# Selection by band gap among sheets that contain hafnium

Among 9 sheets that contain hafnium, a crystal with a band gap of 0.34 eV is sought, within a tolerance of 0.02 eV. Each candidate is calculated in turn, with PBE+D3(BJ) in VASP. From previous calculations, the following values of the mean nearest-neighbour distance are known for the candidates.

| candidate | form | mean nearest-neighbour distance (Å) |
|---|---|---|
| HfSn3Se4S4 | single layer | 2.619 |
| HfSnSe4 | 3 layers | 2.686 |
| Hf2SnSe3S3 | single layer | 2.591 |
| ZrHf3N4Cl4 | single layer | 2.319 |
| HfSeS | parallel, S over Hf | 2.582 |
| HfVTe4 | 2 layers | 2.759 |
| Hf3Te3Se2S | 2 layers | 2.689 |
| HfVS4 | 2 layers | 2.408 |
| HfTaTe4 | single layer | 2.821 |

Previous results for sheets that contain hafnium point to an opposing tendency, namely that a larger mean nearest-neighbour distance mostly accompanies a smaller band gap. This informs the choice.

1. Starting with HfSnSe4, the result was 0.00 eV.
2. As the value is too low, the search moved to a smaller mean nearest-neighbour distance, choosing HfSn3Se4S4 (2.619 Å). The calculation gave 0.29 eV.
3. A linear estimate from the last two results placed the target at a mean nearest-neighbour distance of about 2.607 Å. The nearest candidate left was Hf2SnSe3S3 (2.591 Å), which gave 0.42 eV.

The search ends here without a match. On the results so far and the rule that guided the search, the wanted crystal should have a mean nearest-neighbour distance between 2.591 Å and 2.619 Å, yet none of the untried candidates falls in that range. The closest result was that of HfSn3Se4S4, at 0.29 eV.